Finding the biaxial strain in the (010) plane at which Ag5PS4Cl2 (Amm2) reaches a target volume per atom

The aim was to find the biaxial strain in the (010) plane that brings the volume per atom of Ag5PS4Cl2 (Amm2) to 22.20 Å³, within a tolerance of 0.04 Å³, on the basis of PBE calculations carried out in ABINIT. Runs can be carried out only at -1.6, -0.8, 0, +0.8 and +1.6 %, with no intermediate settings.

We began at -0.8 %, which yields 22.02 Å³. So far the value is too low. It is known that stretching a crystal usually gives it more volume, and the search therefore continues with 0 %, for which we obtain 22.22 Å³. This agrees with the target of 22.20 Å³ within the tolerance, and the search therefore ends here.